# Effect of biaxial strain in the (001) plane on the density of SrCaTiO4 (I4mm)

Target: a density of 4.318 g/cm³ for SrCaTiO4 (I4mm), within 0.008 g/cm³. Setting varied: biaxial strain in the (001) plane. Method: SevenNet-0 in SevenNet. The data set covers -3, -2, -1 and 0 % and no other settings.

At −2 %, the first run gives 4.369 g/cm³. The value so far is too high. Since stretching a crystal usually lowers its density, the next run uses −1 %. It gives 4.314 g/cm³. The result is within the tolerance, so no further run is needed. For exactly 4.318 g/cm³, interpolation between the runs gives about −1.07 %.